Selecting from crystals that contain selenium by maximum zone-centre phonon frequency without LO shift

The task is to find, among 11 crystals that contain selenium, the one with a maximum zone-centre phonon frequency without LO shift of 651.93 cm⁻¹ within 100.00 cm⁻¹. Calculations with r2SCAN+D3(BJ) in the unnamed code treat the candidates one by one.

Earlier calculations provide the volume per atom of every candidate. The table shows these values.

```
candidate          volume per atom (Å³)
Zr3SeS5 (R3)                       23.3
H6Se4C13 (P-1)                     13.7
W2Te3Se (P3m1)                     24.1
MoSe2 (R3m)                        20.5
Pt3Te5Se (R3)                      24.2
TiSe2 (R3m)                        22.0
GaInSeS2 (Cmc2_1)                  23.3
CuBSe2 (I-42d)                     16.6
NbSe2 (R3m)                        22.0
Ga2TeSe (P-6m2)                    27.4
H3SeC4 (P2_1/c)                    12.0
```

In earlier results for crystals that contain selenium, the maximum zone-centre phonon frequency without LO shift is mostly lower when the volume per atom is larger. The candidates are chosen with this in mind.

The first result, for Pt3Te5Se, is 178.78 cm⁻¹. The value is too low, so TiSe2, with a smaller volume per atom of 22.0 Å³, comes next and gives 309.24 cm⁻¹. A straight line through the last two results reaches the target at a volume per atom near 16.2 Å³. Nearest among those left is CuBSe2 (16.6 Å³), with a result of 587.95 cm⁻¹. The crystal therefore fits the target, which ends the search.